# The biaxial strain in the (001) plane at which Hf4N3 (I4/mmm) attains a specified strain normal to the plane

The strain normal to the plane of Hf4N3 (I4/mmm) is to be brought to 0.43 %, within 0.08 %, by adjusting the biaxial strain in the (001) plane. All runs use SevenNet-l3i5 in SevenNet. Results can be obtained at -1, -0.5, +0.5 and +1 %. Intermediate or additional settings are not available.

A first calculation is made at -1 %, with the result 0.84 %. At this stage the result is too high. It is known that a crystal that is stretched in a plane usually gets thinner across it. The search therefore moves to +0.5 %, where the value is -0.41 %. A straight line through the last two runs reaches the target at about -0.51 %. The nearest available setting, -0.5 %, gives 0.42 %. With this result inside the tolerance, the search stops.